We seek, among 9 crystals that contain niobium, a crystal whose density is 10.6 g/cm³, to within 0.2 g/cm³. Candidates are calculated one after another with PBEsol in the unnamed code. The following table gives the known mean atomic mass of each candidate.

```
candidate  structure  mean atomic mass (u)
NbAlCoRh        P4mm                    70
TaNbP2           P-6                    84
TaNb3         P4/mmm                   115
Ba2LaNbO6      Fm-3m                    60
KLiTaNbO6         R3                    42
ErNbMo2         P2/m                   113
Ta2Nb4C3       P-3m1                    86
LiNbO3          P4mm                    30
Nb4VS8      P6_3/mmc                    52
```

Among crystals that contain niobium, a higher mean atomic mass has mostly gone with a higher density in earlier results. The search uses this to choose among the candidates. For TaNbP2, the first candidate, the calculation yields 7.9 g/cm³. The value lies below the target. A higher mean atomic mass is called for, and TaNb3, at 115 u, gives 10.9 g/cm³. The last two results define a straight line. It reaches the target at a mean atomic mass of roughly 112 u, so ErNbMo2, at 113 u, is next. Its value is 10.7 g/cm³. This lies within the tolerance. This crystal is the one that was sought.